Here we search among crystals. There are 14 sheets that contain tin to choose from. We want a band gap of 1.53 eV (within 0.09 eV). Each calculation uses VASP 6.6.1 with PBE+D3(BJ) and covers one candidate. Each candidate's mean nearest-neighbour distance is known from earlier calculations. The table lists them.

| candidate | form | mean nearest-neighbour distance (Å) |
|---|---|---|
| TiSnSe4 | 2 layers | 2.5915 |
| HgSnTeSe | 4 layers | 2.7857 |
| CdSn5O6 | single layer | 2.1893 |
| SnSeS | parallel, S over Se | 2.6402 |
| Hf2Sn2Se3S5 | 2 layers | 2.5811 |
| ZnSnSe2 | parallel, Se over Zn | 2.5660 |
| GeSn3Se7S | single layer | 2.6287 |
| VSnSe4 | 2 layers | 2.5268 |
| ZnSn5O6 | single layer | 2.1432 |
| ZrSn2Se6 | 2 layers | 2.7038 |
| TiSnSeS3 | single layer | 2.4904 |
| HfSnS4 | single layer | 2.5513 |
| ZnSn2O3 | single layer | 2.1065 |
| TaSnTe4 | single layer | 2.8220 |

We can use a trend seen in sheets that contain tin. Those with a larger mean nearest-neighbour distance mostly have a smaller band gap.

1. Our first calculation is for GeSn3Se7S. It gives 0.48 eV.
2. Since the value is too low, a crystal with a smaller mean nearest-neighbour distance is chosen next. This is TiSnSeS3, with 2.4904 Å, and it gives 0.00 eV.
3. TiSnSeS3 did not behave as the rule of thumb predicts. Its result lies further from the target. So more than the mean nearest-neighbour distance is at play. On to the next step. To bring the value up, the next candidate has a smaller mean nearest-neighbour distance: ZnSn2O3 (2.1065 Å). The result is 2.29 eV.
4. A linear estimate gives a mean nearest-neighbour distance of about 2.2339 Å. We choose CdSn5O6, whose mean nearest-neighbour distance of 2.1893 Å is the closest remaining. The calculation gives 1.55 eV.

We have found the crystal we were looking for. The search is over.